## Locating the wanted linear thermal expansion coefficient at 300 K among crystals of space group P4/nmm

The search covers 12 crystals of space group P4/nmm and looks for a linear thermal expansion coefficient at 300 K of 26.6 ×10⁻⁶/K within 0.7 ×10⁻⁶/K. Each candidate is calculated in turn with PBEsol in Quantum ESPRESSO 7.5. The table lists the Debye temperature for each candidate, taken from earlier calculations.

| candidate | elastic Debye temperature (K) |
|---|---|
| BaIF | 190 |
| NaMgAs | 310 |
| ZrSiS | 563 |
| NaLiS | 452 |
| KMgSb | 229 |
| NaZnAs | 278 |
| BaICl | 168 |
| TiSiSe | 541 |
| CuW | 310 |
| TaSiAs | 440 |
| SrHCl | 333 |
| BaBrF | 216 |

For crystals of space group P4/nmm, the linear thermal expansion coefficient at 300 K is mostly smaller where the Debye temperature is higher, according to earlier results. The next candidate is chosen on this basis.

Starting with NaMgAs, the result is 23.5 ×10⁻⁶/K. The result lies below the target, so the search moves to a lower Debye temperature. NaZnAs, at 278 K, gives 22.3 ×10⁻⁶/K. The step to NaZnAs led away from the target, which shows that Debye temperature is only a rough guide. The search proceeds. Next, with a lower Debye temperature: BaBrF (216 K), giving 22.5 ×10⁻⁶/K. Too low. A candidate with a lower Debye temperature is next, BaICl (168 K), which gives 26.4 ×10⁻⁶/K. With this crystal the target 26.6 ×10⁻⁶/K is met, and the search ends after four runs.